**Adjusting pressure to reach a target lattice parameter a in BaZrO3 (cubic perovskite)**

Target for this search: a lattice parameter a of 4.186 Å for BaZrO3 (cubic perovskite), within 0.005 Å, set by choosing the pressure. The runs are done with PET-OMat-S in UPET 0.3.1. At present, the calculations can be carried out at 0, 3, 6 and 12 GPa only.

The first run, at 0 GPa, gives 4.235 Å.

The value so far is too high. Because pressure usually shortens the lattice parameters, the next run uses 3 GPa, which gives 4.208 Å.

Following a linear estimate from the last two results, the target lies near 5.4 GPa, so the next run is at 6 GPa. It gives 4.183 Å.

Being within the tolerance, this result concludes the search.